Using VASP 6.6.1 at the PBE level, we searched for the thickness of a film with (001) faces giving FeB (Cmcm) a mean nearest-neighbour distance of 1.9425 Å, within 0.0009 Å. The settings open to us are limited to 5.9, 7.4, 8.8 and 10.3 Å.

The first run, at 10.3 Å, gives 1.9477 Å.

Starting from an extreme setting gave a value above the target. That leaves only the settings on one side, and 8.8 Å comes next, at 1.9424 Å.

Close enough to 1.9425 Å, so the search is complete.